For TaC (rock salt), the share of Ta replaced by Nb is varied until the volume per atom equals 11.38 Å³ within 0.01 Å³. All runs use PET-OMat-S in UPET. Only the settings 0, 25, 50, 75 and 100 % can be used for runs.

At 50 %, the first result is 11.33 Å³.

This is too low. With one run, the direction is not yet known, so a second run is made at 100 %, giving 11.43 Å³.

The last two runs, joined by a straight line, point to about 75 %. At 75 %, the nearest available, 11.38 Å³ is obtained.

The target is met at 75 %, with 11.38 Å³, after three runs.

A summary of every run is given below, in the order of execution.

| share replaced (%) | volume per atom (Å³) |
|---|---|
| 50 | 11.33 |
| 100 | 11.43 |
| 75 | 11.38 |